This page follows a search among 9 crystals of space group R3m that contain carbon for an elastic constant C13 of 151.3 GPa, within 4.0 GPa. Each candidate gets its own PET-OMat-S calculation in UPET. Earlier calculations give the formation energy for every candidate, as the following table shows.

| candidate | formation energy (eV/atom) |
|---|---|
| ZrVWC2 | -0.410 |
| Ta5V2SiC6 | -0.545 |
| TaSi7C8 | -0.165 |
| TiVWC2 | -0.488 |
| Si6GeC7 | -0.165 |
| Ge4PbC5 | 0.681 |
| HfVWC2 | -0.451 |
| HfTi3CN3 | -1.564 |
| TiMoSiC | -0.443 |

The choice of candidates follows earlier results for crystals of space group R3m that contain carbon, in which those with a higher formation energy mostly show a lower elastic constant C13.

1. For ZrVWC2, the first candidate, we get 146.2 GPa.
2. Since the value is too low, we try HfVWC2, which has a lower formation energy (-0.451 eV/atom). It gives 151.5 GPa.

That makes this crystal the one we want, and we stop here.